Sought is the pressure at which SrZrAl2O6 (R32) has a density of 5.7 g/cm³, within 0.1 g/cm³. Calculations with PBEsol in GPAW are used. Only 0, 4, 8 and 16 GPa are supported as settings for new runs.

At 4 GPa, a value of 5.4 g/cm³ is obtained.

It is known that pressure raises the density. With the current value too low, 8 GPa was therefore chosen next, and 5.5 g/cm³ was obtained.

The linear estimate based on the last two runs is 16.0 GPa. Taking the nearest available setting, 16 GPa, yields 5.7 g/cm³.

This result lies within the tolerance of the target value, so no further runs were made.